# Finding the pressure at which ScZnInO4 (R3m) reaches a target lattice parameter c

At which pressure does the lattice parameter c of ScZnInO4 (R3m) reach 25.804 Å, within 0.040 Å? Calculations with LDA in VASP answer this. Runs can only be done at 0, 4, 8 and 12 GPa. Nothing in between is available.

Starting at 8 GPa, the calculation returns 25.582 Å. We know that pressure usually shortens the lattice parameters. With the value so far too low, the next setting to try is 0 GPa. It gives 26.103 Å. A straight line through the last two runs reaches the target at about 4.6 GPa. The nearest available setting is 4 GPa, which gives 25.832 Å. This lies within the tolerance, and the search ends.